Which of 11 indium-doped crystals has a maximum gap near the Fermi level of 0.342 eV, within 0.070 eV? The maximum gap near the Fermi level is calculated with r2SCAN in the unnamed plane-wave code, one candidate at a time.

Here are the changes in volume per atom of all candidates, taken from earlier calculations.

```
candidate   crystal structure                      defect  change in volume (%)
MgSnAsP            I2_12_12_1  In-doped, cell of 40 atoms                 1.105
SnPbTeS                   R3m  In-doped, cell of 28 atoms                -2.909
Ga2HgS4                   I-4  In-doped, cell of 35 atoms                 1.455
Ba2ZnAsN               P2_1/m  In-doped, cell of 40 atoms                 1.240
SnPbSeS                   R3m  In-doped, cell of 28 atoms                -2.092
MoSiSn                 P3_212  In-doped, cell of 27 atoms                 0.069
Pb3O4                    Pbam  In-doped, cell of 28 atoms                -2.528
Mg2Zn3O5                 Imm2  In-doped, cell of 30 atoms                 2.887
GeTe                      R3m  In-doped, cell of 54 atoms                 0.232
CuBC4N4                 P-43m  In-doped, cell of 40 atoms                 2.665
Zn2SiGeAs4                I-4  In-doped, cell of 32 atoms                 1.944
```

For indium-doped crystals, earlier results suggest that change in volume per atom and maximum gap near the Fermi level rise together: a larger change in volume per atom usually means a larger maximum gap near the Fermi level. This is how the candidates are chosen.

For In-doped Zn2SiGeAs4, the first candidate, the result is 0.869 eV.

Since the value lies above the target, we take In-doped GeTe, whose change in volume per atom is smaller at 0.232 %. Its result is 0.295 eV.

The result is within the tolerance. This is the crystal we were searching for.